This search goes through 9 crystals that contain nitrogen, one at a time, until one shows a minimum direct gap of 3.197 eV within 0.100 eV. Method: optB88-vdW in SIESTA. Geometries come from an earlier relaxation with PBE. Known mean atomic mass of each candidate:

| candidate | mean atomic mass (u) |
|---|---|
| ScAlIn2N4 (P4mm) | 45 |
| Lu2In3N5 (Immm) | 76 |
| HfSiN2O (Cc) | 50 |
| Sc4In3N7 (C2/m) | 44 |
| Si3Ge2SnN8 (Pm) | 33 |
| Sc3InN4 (C2/m) | 38 |
| TiSiN2O (Cc) | 24 |
| ScGa2BN4 (Pm) | 31 |
| AlB5N6 (P31m) | 14 |

The choice follows earlier results for crystals that contain nitrogen: those with a higher mean atomic mass mostly have a smaller minimum direct gap.

Starting with ScAlIn2N4: 0.728 eV.

Since the value is too low, AlB5N6 is tried next for its lower mean atomic mass of 14 u. It gives 5.386 eV.

A linear estimate from the last two results points to a mean atomic mass near 29 u. The closest remaining candidate is ScGa2BN4, at 31 u, which gives 2.304 eV.

Linear estimate from the last two results: a mean atomic mass of about 26 u. Next is TiSiN2O (24 u), the closest left, with 2.389 eV.

Ending the search here. From the results so far and the guiding rule, the wanted crystal should have its mean atomic mass between 14 u and 24 u. No candidate left untried falls between these values. Closest so far: TiSiN2O at 2.389 eV.